The minimum direct gap of ZnSe (zinc blende) is to reach 2.908 eV, within 0.010 eV, by choice of the thickness of a film with (110) faces. Runs use HSE06@PBE in GPAW 26.7.0. The crystal structures had been relaxed with PBEsol before these calculations. Runs are possible only at the following settings: 6, 8, 10 and 11.9 Å.

At 10 Å the result is 2.806 eV. This is too low, and one run does not show which way to go. A second run at 11.9 Å gives 2.742 eV.

The change was in the wrong direction. A run at 8 Å yields 2.912 eV. This meets the target within the tolerance. The search ends after three runs.